Reaching a set density in KMgF3 (cubic perovskite) by varying the share of Mg replaced by Cd

I looked for the share of Mg replaced by Cd at which the density of KMgF3 (cubic perovskite) hits 4.061 g/cm³ (tolerance 0.050 g/cm³), using r2SCAN in GPAW. Runs are only available at 0, 33.3, 66.7 and 100 %.

The first run, at 0 %, gives 3.160 g/cm³. The value from the first run, at the edge of the available settings, is too low. That leaves one direction only, and 66.7 % gives 3.892 g/cm³. Correct direction, too small a step. Next run at 100 %: 4.086 g/cm³. Close enough to 4.061 g/cm³, so that ends the search after three runs.